### Finding the biaxial strain in the (0001) plane that gives WMoSe3S (P3m1) a target volume per atom

At which biaxial strain in the (0001) plane does the volume per atom of WMoSe3S (P3m1) reach 19.50 Å³, within 0.06 Å³? We answer this with PBE+D3(BJ) calculations in VASP 6.6.1. We can only run the calculation at the following settings: -2, -1, 0, +1 and +2 %.

Our first calculation is at −1 %. It gives 18.85 Å³.

At this point the value is too low. Recall that stretching a crystal usually gives it more volume. Following this, we move to +1 %, which gives 19.47 Å³. This matches the target of 19.50 Å³ within the tolerance, so the search stops after two runs.